Calculations with PBEsol in Quantum ESPRESSO 7.5 are used to determine the pressure at which AlP (zinc blende) has a volume per atom of 20.1 Å³, within 0.1 Å³. Runs can be carried out at 0, 1.5, 3 and 4.5 GPa, and at no other settings.

Starting at 0 GPa, the calculation returns 20.4 Å³. As the result is too high and pressure lowers the volume per atom, the search moves to 3 GPa. That run gives 19.8 Å³. A straight line through the last two runs reaches the target at about 1.5 GPa. The nearest available setting is 1.5 GPa, which gives 20.1 Å³. This lies within the tolerance, and the search ends.